# Biaxial strain in its plane required for a target film height in Ge2PBr (single layer)

For Ge2PBr (single layer), runs with MACE-MPA-0 in MACE 0.3.16 were used to locate the biaxial strain in its plane that gives a film height of 8.53 Å ± 0.01 Å. Calculations are available only at the following settings: -2, -1, 0, +1 and +2 %.

The run at 0 %, the first of the series, gives 8.55 Å.

The value is too high, and a single point does not indicate the direction of change. A second run at +2 % gives 8.44 Å.

Between 0 % and +2 % the result passes the target. The intermediate setting +1 % is therefore tried, giving 8.49 Å.

The search ends without a match. Settings 0 % and +1 % are neighbours, and their results bracket 8.53 Å, yet both fall outside the tolerance. Linear interpolation places the target at roughly +0.3 %. The nearest result is that of 0 %, namely 8.55 Å.